## Matching a target minimum direct gap within crystals that contain lead

We search among 11 crystals that contain lead for a crystal with a minimum direct gap of 1.9 eV, within 0.1 eV. We calculate the minimum direct gap for one candidate at a time with LDA in Quantum ESPRESSO. All calculations use structures that we first relax with rev-vdW-DF2. For every candidate, the mean atomic mass is already known and appears in the table below.

| candidate | structure | mean atomic mass (u) |
|---|---|---|
| GePbO2 | Cmc2_1 | 77.96 |
| HgPbS2 | R3m | 117.98 |
| ZnPbS2 | P-6m2 | 84.17 |
| MgPb2O3 | P4mm | 81.12 |
| GePbO2 | Pc | 77.96 |
| PbHClO | C2/m | 64.91 |
| PbIF | P4/nmm | 117.70 |
| GePb7O8 | Cm | 103.19 |
| PbC2O4 | P-1 | 42.17 |
| SnPbSeS | Amm2 | 109.24 |
| Pb2SeS | P4/mmm | 131.36 |

The choice of candidates follows a trend seen in earlier results for crystals that contain lead. In these, a higher mean atomic mass usually comes with a smaller minimum direct gap.

The first candidate is GePbO2 (Pc), whose minimum direct gap comes out at 2.3 eV.

This is too high, so we turn to a crystal with a higher mean atomic mass: ZnPbS2, with a mean atomic mass of 84.17 u, gives 0.5 eV.

This is too low, so we turn to a crystal with a lower mean atomic mass: MgPb2O3, with a mean atomic mass of 81.12 u, gives 1.9 eV.

This crystal is therefore the one we look for, and the search ends.